The target was a maximum zone-centre phonon frequency without LO shift of 277.54 cm⁻¹ for TiTe2 (CdI2 type), with a tolerance of 0.70 cm⁻¹, and the setting to find was the biaxial strain in the (0001) plane. All runs used PBE+D3(BJ) in VASP. The set of settings open to calculation was 0, +1, +2 and +3 %, and nothing else.

My first run was at 0 %. It gave 283.00 cm⁻¹. The result from the first run, made at an end setting, was too high. Because no setting existed past that end, the search could only continue in one direction, and +1 % gave 278.02 cm⁻¹. This was within tolerance. The run at +1 % gave 278.02 cm⁻¹, close enough to 277.54 cm⁻¹, and the search took two runs.